Finding a given change in volume per atom among cerium-doped crystals

The question is which of 13 cerium-doped crystals has a change in volume per atom of 3.9 %, within 0.2 %. The change in volume per atom is calculated with PBEsol in the unnamed plane-wave code, one candidate at a time.

Earlier calculations already give the distance to the site's neighbours of every candidate. They are listed below.

```
candidate  crystal structure                      defect  mean distance to neighbours (Å)
Mo                       bcc  Ce-doped, cell of 32 atoms                           2.7241
CaF2                fluorite  Ce-doped, cell of 24 atoms                           2.4427
Al2O3                   R-3c  Ce-doped, cell of 40 atoms                           2.3053
MoN                 P6_3/mmc  Ce-doped, cell of 32 atoms                           2.3393
Nb                       bcc  Ce-doped, cell of 32 atoms                           2.8649
Y2O3                    Ia-3  Ce-doped, cell of 40 atoms                           2.3455
ZrO2                  P2_1/c  Ce-doped, cell of 24 atoms                           2.2623
Ta2O5                   C2/c  Ce-doped, cell of 42 atoms                           2.2218
W                        bcc  Ce-doped, cell of 32 atoms                           2.7561
WSi2                  I4/mmm  Ce-doped, cell of 27 atoms                           2.7448
TiO2                P4_2/mnm  Ce-doped, cell of 24 atoms                           2.1986
BaTiO3                  Amm2  Ce-doped, cell of 30 atoms                           2.7207
TiN                rock salt  Ce-doped, cell of 32 atoms                           2.2548
```

In earlier results for cerium-doped crystals, the change in volume per atom was mostly smaller where the distance to the site's neighbours was larger. I took this as the guide for the search.

The search begins with Ce-doped TiO2, whose change in volume per atom is 7.9 %.

Too high. I moved to a larger distance to the site's neighbours with Ce-doped CaF2 (2.4427 Å), which gives 3.8 %.

That meets the target of 3.9 %, and the search stops after two runs.